The strain along [100] under uniaxial stress at which NbAlO4 (C2/m) reaches the wanted density

The question was at which strain along [100] under uniaxial stress the density of NbAlO4 (C2/m) reaches 4.176 g/cm³, to within 0.004 g/cm³. I've tried to answer it with revPBE calculations in SIESTA 5.4.2. Bear in mind that the only settings available for runs are -2.4, -1.2, 0, +1.2 and +2.4 %.

At 0 %, the starting point, the result was 4.152 g/cm³. Because stretching a crystal usually lowers its density, a value that is too low tells you which side of the range to search. I therefore went to -1.2 % and got 4.174 g/cm³. That falls within the tolerance, so no further runs were needed.